Strain along [110] under uniaxial stress as a route to a target transverse strain in CdGeAs2 (I-42d)

At which strain along [110] under uniaxial stress does the transverse strain of CdGeAs2 (I-42d) reach -0.689 %, within 0.100 %? Calculations with MACE-MPA-0+D3(BJ) in MACE 0.3.16 answer this. A run can be set up at -3, -1.5, +1.5 and +3 %, but not at any other setting.

At -1.5 %, the first value is 0.631 %.
So far the result is too high. It is known that a crystal that is stretched in one direction usually shrinks across it. This points to +3 % as the next setting, which gives -1.373 %.
A straight line through the last two points crosses the target at about +1.5 %. Of the available settings, +1.5 % is nearest. It gives -0.684 %.
This is within the tolerance. The search is complete.

The table below lists every run described above, in the order in which it was made.

```
strain (%)  transverse strain (%)
-1.5                        0.631
3                          -1.373
1.5                        -0.684
```